The aim is to find the pressure that brings the band gap of SrTiO3 (cubic perovskite) to 4.108 eV, within a tolerance of 0.007 eV. The calculations are carried out with PBE0 in VASP. The structures used here are those obtained from a relaxation with PBEsol. Only the settings 0, 2, 4 and 6 GPa were available for the calculations.

The first run, at 0 GPa, gave 4.059 eV. Because the first run was made at the extreme setting and its result was too low, the search can proceed in one direction only. The run at 4 GPa followed and gave 4.122 eV. The target is enclosed by the runs at 0 GPa and 4 GPa. A run at 2 GPa, which lies between them, gave 4.086 eV. The target of 4.108 eV is bracketed by the results for 2 GPa and 4 GPa, which are neighbours among the available settings. Both miss the tolerance, so no setting is accepted. The result for 4 GPa is the closest, at 4.122 eV. By linear interpolation the target would be reached at about 3.2 GPa.